### Finding a target density in crystals of space group P4mm

This search covers 11 crystals of space group P4mm. The target is a density of 7.6 g/cm³, within 0.2 g/cm³, and each candidate gets its own LDA run in SIESTA 5.4.2. Known values of the mean atomic mass for the candidates:

```
candidate   mean atomic mass (u)
MgZrO3                        33
VSiGe                         51
BaZrNbPbO6                    62
MoBiN3                        69
NaNbO3                        33
BaTaNO2                       73
Cu2TeS                        72
CaTaNO2                       53
SrTaNO2                       63
CaCuSn2O4                     51
TiWSi2Ge2                     72
```

Among crystals of space group P4mm, mean atomic mass and density mostly rise together: a higher mean atomic mass tends to mean a higher density. This guides our choice.

We start with CaCuSn2O4, which gives 5.9 g/cm³. Since the result is too low, the next candidate has a higher mean atomic mass: MoBiN3, at 69 u, giving 8.4 g/cm³. A straight line through the last two results puts the target at a mean atomic mass of about 63 u. Of the remaining crystals, SrTaNO2 comes nearest (63 u). It gives 8.1 g/cm³. From the last two results, a straight line gives about 53 u for the mean atomic mass. We take CaTaNO2 (53 u) and get 7.0 g/cm³. A line through the last two points suggests a mean atomic mass of roughly 58 u. Among those left, BaZrNbPbO6 is closest at 62 u and gives 7.6 g/cm³. This crystal is the one we were looking for.